The aim of this experiment is to find the pressure at which Si5Ge2C3 (I-4m2) has a volume per atom of 13.98 Å³, with a tolerance of 0.03 Å³. The runs use PBE in VASP. The possible settings for a run are limited to 0, 1.5, 3, 4.5 and 6 GPa, so the answer has to be found among these values.

A first calculation at 4.5 GPa returns 13.70 Å³.
So far the result is too low. It is known that pressure lowers the volume per atom. The search therefore continues with 1.5 GPa, and the calculation returns 13.99 Å³.
The result lies close enough to the target of 13.98 Å³, and the search stops after two runs.
If the runs are interpolated, the setting for exactly 13.98 Å³ comes out at roughly 1.60 GPa.